For KTcO4 (I4_1/a), we look for the pressure that brings the minimum direct gap to 4.55 eV, allowing a tolerance of 0.02 eV. Each run is an HSE06 calculation in the unnamed plane-wave code. All structures had first been relaxed with PBE, and the calculations were then done on those structures. For this question, results are available only for 0, 3, 6, 9 and 12 GPa.

The first run, at 12 GPa, gives 4.43 eV.

Since the first run sat at an extreme setting and gave too low a value, only one direction is left to search. The next run used 9 GPa. It gave 4.48 eV.

A straight line through the last two runs reaches the target at about 4.8 GPa. The nearest setting available is 6 GPa, which gives 4.55 eV.

Since this falls within the tolerance, the search ends after three runs.